The question is at which share of Hf replaced by Cd the lattice parameter a of HfN (rock salt) reaches 4.5459 Å, within 0.0010 Å. Calculations with MACE-MPA-0 in MACE are used to answer it. The accessible settings are limited to 0, 3.7, 6.25 and 12.5 %.

The search begins at 0 %, which yields 4.5336 Å.

The opening run, at an outermost setting, returned a value below the target. All remaining candidates lie on one side of it. The search continues with 3.7 %, which gives 4.5422 Å.

Fitting a straight line through the last two runs suggests about 5.3 %. At 6.25 %, the nearest available setting, the value is 4.5465 Å.

This result is within the tolerance. No further run is needed.